**Searching sheets that contain oxygen for a wanted electron affinity**

We search 8 sheets that contain oxygen for an electron affinity of 3.9 eV, within 0.1 eV, using PBE+D3 calculations in GPAW, one candidate after another. Before these calculations, the structures had been relaxed with another method, PBE+D3(BJ).

For each candidate, the band gap was obtained in earlier calculations. The values are collected here.

| candidate | form | band gap (eV) |
|---|---|---|
| Hg2SiO4 | 2 layers | 2.7 |
| MgZnH4O4 | 3 layers | 2.9 |
| AlHO2 | 3 layers | 4.5 |
| Li2TeO3 | 2 layers | 3.3 |
| CuAuO4F2 | 2 layers | 1.0 |
| As2O3 | 2 layers | 3.9 |
| SnO | 3 layers | 0.4 |
| SnPbO2 | 4 layers | 0.8 |

The choice is guided by earlier results for sheets that contain oxygen, where a smaller electron affinity is mostly found together with a larger band gap.

The first candidate is As2O3, with an electron affinity of 1.7 eV. That is too low, so the next candidate should have a smaller band gap: Hg2SiO4, with 2.7 eV. It gives 4.0 eV. Here the search ends, since this is the crystal we wanted.